### Tuning the lattice parameter a of WGeO5 (I4mm) by pressure

It is to be determined at which pressure the lattice parameter a of WGeO5 (I4mm) reaches 5.040 Å, within 0.001 Å. This is answered by calculations with PET-MAD-S 1.6 in UPET. Calculations can be performed only at 0, 1.5, 3, 4.5 and 6 GPa.

At 3 GPa, a value of 5.032 Å is obtained in the first run. The next setting is 1.5 GPa, since the value so far is too low and pressure usually shortens the lattice parameters. The run with 1.5 GPa returns 5.040 Å. This is within the tolerance around the target of 5.040 Å, and the search is ended after two runs.